# Finding a crystal with a given degree of spin polarisation near the Fermi level among crystals that contain sulfur

Our task is to find a crystal. It should have a degree of spin polarisation near the Fermi level of 23.10 %, within 2.00 %. The candidates are 10 crystals that contain sulfur, and we calculate them one by one with PBE in Quantum ESPRESSO 7.5. Keep in mind how the structures were prepared. They were relaxed earlier with PBEsol. Before starting, look at the mean atomic mass. The table gives it for all candidates.

| candidate | structure | mean atomic mass (u) |
|---|---|---|
| Y2Co2S3O3 | P-4m2 | 44 |
| Y2Cr2S3O3 | P-4m2 | 43 |
| Y2Fe2S3O3 | P-4m2 | 43 |
| VMnS2O2 | Pm | 34 |
| NbCrS4 | Cmmm | 46 |
| Li2TiNiS4 | P2/m | 31 |
| Co2SO | P3m1 | 41 |
| Y2Mn2S3O3 | P-4m2 | 43 |
| InCo3BiS2 | R-3m | 81 |
| Y2Ti2S3O3 | P-4m2 | 42 |

Here is a useful pattern from earlier results. Among crystals that contain sulfur, the degree of spin polarisation near the Fermi level is mostly higher when the mean atomic mass is higher. This guides the search.

The search starts at Y2Cr2S3O3. There the degree of spin polarisation near the Fermi level is 93.56 %.

This result is too high. So we pick a crystal with a lower mean atomic mass. We choose Li2TiNiS4, whose mean atomic mass is 31 u. It gives 22.59 %.

This is the crystal we were looking for. The search stops here.